On the share of Ac replaced by La required for a prescribed Debye temperature of Ac (fcc)

We determine the share of Ac replaced by La at which the Debye temperature of Ac (fcc) reaches 136 K to within 2 K, using r2SCAN calculations performed with the unnamed plane-wave code. In the present work, only the settings 0, 25, 50, 87.5 and 100 % were accessible to calculation.

We begin at 50 %, which gives 122 K. The result falls short of the target. As the direction of the dependence is not yet known, a further run at 25 % is performed, yielding 105 K. A linear estimate based on the last two runs places the target near 71 %. The closest available setting is 87.5 %, which yields 131 K. The straight line through the preceding two runs meets the target at roughly 100 %. At the nearest available setting, 100 %, the result is 137 K. This falls within the tolerance, and the search is accordingly concluded.